For La3Al3N2O6 (Cm), we searched for the strain along [001] under uniaxial stress that brings the transverse strain to −0.546 %, allowing a deviation of 0.070 %, using PBEsol as implemented in VASP 6.6.1. Runs are available at -2.4, -1.2, +1.2 and +2.4 % and at no other settings.

Beginning at −1.2 %, we find 0.362 %.

The value so far is too high. Since a crystal that is stretched in one direction usually shrinks across it, the next run moved to +1.2 %, which gave −0.348 %.

Following a straight line through the two most recent runs, we expect the target around +1.9 %. At +2.4 %, the nearest available setting, we obtain −0.680 %.

No available setting meets the tolerance. The target of −0.546 % lies between the results for the neighbouring settings +1.2 % and +2.4 %, but neither is close enough. The nearer of the two is +2.4 %, at −0.680 %, and a straight line between the two results reaches the target at about +1.9 %.